To find which of 12 crystals that contain magnesium has a formation energy of -1.04 eV/atom within 0.09 eV/atom, calculations with r2SCAN in the unnamed code were carried out candidate by candidate.

Values of the mean nearest-neighbour distance, obtained in earlier calculations, are available for all candidates and are listed below.

| candidate | structure | mean nearest-neighbour distance (Å) |
|---|---|---|
| MgCdO2 | I-42d | 2.03 |
| MgNb2O6 | C2/m | 1.87 |
| Mg4CdHg5Te10 | C2 | 2.82 |
| Mg2HfTiO6 | R3 | 1.97 |
| Mg2CdWO6 | Imm2 | 1.92 |
| SrMg2O3 | Immm | 2.12 |
| MgZn2CdTe4 | P-4m2 | 2.70 |
| MgCdO2 | P3m1 | 2.02 |
| MgZn2S3 | Pmm2 | 2.36 |
| Mg2Cd3Te5 | R3m | 2.82 |
| MgTiGeSnO6 | R3 | 1.98 |
| Ca2MgN2 | Cc | 2.18 |

Earlier results for crystals that contain magnesium show that those with a larger mean nearest-neighbour distance mostly have a higher formation energy. This relation was used to guide the choice of candidates.

For Mg2HfTiO6, the first candidate, the calculation gave -3.32 eV/atom. A crystal with a larger mean nearest-neighbour distance was needed after this low value, and Mg4CdHg5Te10, at 2.82 Å, was calculated, giving -0.57 eV/atom. The two most recent results, joined by a straight line, point to a mean nearest-neighbour distance of roughly 2.67 Å. MgZn2CdTe4, with 2.70 Å, is the nearest remaining candidate, and its calculation gave -0.67 eV/atom. A straight line through the last two results places the target at a mean nearest-neighbour distance of about 2.26 Å. Of the remaining candidates, Ca2MgN2 comes nearest (2.18 Å), and it gave -0.86 eV/atom. The target having been exceeded, SrMg2O3 was chosen for its smaller mean nearest-neighbour distance of 2.12 Å. Its calculation gave -2.90 eV/atom. A mean nearest-neighbour distance between 2.12 Å and 2.18 Å was indicated for the wanted crystal by the results obtained so far and by the rule that guided the search. No remaining candidate has a mean nearest-neighbour distance within that range, and the search was concluded with no crystal found after five runs. The closest value among the crystals examined was -0.86 eV/atom, for Ca2MgN2.